The question considered here is which thickness of a film with (010) faces gives TiSi (Pnma) a mean nearest-neighbour distance of 2.4553 Å, to within 0.0006 Å. It is answered with PBE calculations carried out in Quantum ESPRESSO. The set of settings at which calculations were possible is limited to 5.5, 7.3, 9.1 and 11 Å.

The first calculation, at 9.1 Å, gives 2.4603 Å. As the value is too high and the direction of change is not yet known, a further calculation is performed at 5.5 Å. It gives 2.4495 Å. With the target bracketed by the runs at 5.5 Å and 9.1 Å, the next calculation is made at 7.3 Å, within that interval, yielding 2.4553 Å. With this result inside the tolerance, the search is complete after three runs.